Search among crystals of space group Pmmm that contain platinum for a target maximum zone-centre phonon frequency without LO shift

This search looked for a maximum zone-centre phonon frequency without LO shift of 239.00 cm⁻¹, within 3.00 cm⁻¹, among 11 crystals of space group Pmmm that contain platinum. The maximum zone-centre phonon frequency without LO shift was computed candidate by candidate with EAM in LAMMPS. For reference, the candidates' bulk moduli from earlier calculations were as follows.

\begin{tabular}{lr}
\hline
candidate & bulk modulus (GPa) \\
\hline
CoNi4PdPt2 & 201 \\
Ni2PdPt & 197 \\
Fe11NiPt4 & 161 \\
Fe3Ni8Pt & 169 \\
CoNiPdPt & 210 \\
Fe6Co5Pt & 204 \\
FeNiPdPt & 194 \\
FeNi2Pt & 188 \\
FeCoPt2 & 224 \\
NiPdPt2 & 248 \\
Co2PdPt & 222 \\
\hline
\end{tabular}

Among crystals of space group Pmmm that contain platinum, a higher bulk modulus had mostly gone with a lower maximum zone-centre phonon frequency without LO shift in earlier results. The search used this as a guide, within crystals of space group Pmmm that contain platinum only.

Candidate 1, Ni2PdPt, gave a maximum zone-centre phonon frequency without LO shift of 254.63 cm⁻¹.

Too high. A higher bulk modulus was sought, and CoNiPdPt, at 210 GPa, gave 258.26 cm⁻¹.

Against expectation, CoNiPdPt moved the result away from the target, showing that the bulk modulus did not account for everything. The search continued. Since the value exceeded the target, Co2PdPt was chosen for its higher bulk modulus of 222 GPa. Its result was 255.69 cm⁻¹.

Above target, so the search moved to a higher bulk modulus: NiPdPt2 (248 GPa) gave 217.94 cm⁻¹.

Linear estimate of the bulk modulus at the target: about 233 GPa. Nearest remaining candidate: FeCoPt2 (224 GPa). Result: 239.54 cm⁻¹.

With this result inside the tolerance, the crystal was identified and no further candidates were examined. The search used five runs.